### The pressure at which PtSe2 (CdI2 type) reaches the wanted density

To find the pressure at which PtSe2 (CdI2 type) has a density of 10.07 g/cm³ (within 0.01 g/cm³), I did a series of LDA runs with SIESTA. We can run at 0, 0.5, 1, 1.5 and 2 GPa, but not at anything in between or beyond those.

The first run, at 0 GPa, gave 9.93 g/cm³. Because pressure raises the density, a value that is too low tells you which side of the range to search. I therefore went to 1 GPa and got 10.07 g/cm³. That falls within the tolerance, so no further runs were needed.